### Finding the biaxial strain in the (0001) plane that gives BaLiAs (P-6m2) a chosen volume per atom

At which biaxial strain in the (0001) plane does the volume per atom of BaLiAs (P-6m2) reach 27.63 Å³, within 0.10 Å³? Calculations with RPBE in SIESTA 5.4.2 answer this. The choice is limited to -2.4, -1.2, 0, +1.2 and +2.4 %, since runs are possible only there.

The search starts at 0 %, which gives 28.83 Å³. So far the result is too high, and stretching a crystal usually gives it more volume. The search therefore continues with -2.4 %, giving 27.63 Å³. That is close enough to 27.63 Å³. The search needed two runs in all.